Finding the biaxial strain in the (001) plane that gives LiF (rock salt) a target band gap

At what biaxial strain in the (001) plane does the band gap of LiF (rock salt) come to 8.796 eV, within 0.008 eV? To find out, we ran PBE calculations in Quantum ESPRESSO 7.5 at several settings. Runs are only possible at the following settings: -0.5, 0, +0.5 and +1 %.

At 0 %, the first calculation yields 8.909 eV. That is above the target. To see which way the value moves, we also ran at +0.5 % and obtained 8.851 eV. The linear estimate from the last two runs is about +0.97 %. The closest setting we can use is +1 %, which yields 8.793 eV. With that, the result sits within the tolerance of the target, and the search closes after three runs.